The question here is which biaxial strain in the (001) plane brings the mean nearest-neighbour distance of ZnBeO2 (Pmn2_1) to 1.7253 Å within 0.0010 Å, and we address it with SevenNet-l3i5 in SevenNet. Because the runs could be performed only at -3, -2, -1 and 0 %, the search for the wanted value is restricted to these settings.

The search opens with a run at 0 %, which gives 1.7325 Å. The value so far was too high. Because stretching a crystal usually moves its atoms apart, the next run used -1 %, which gave 1.7254 Å. That is close enough to the target of 1.7253 Å, and the search is complete after two runs.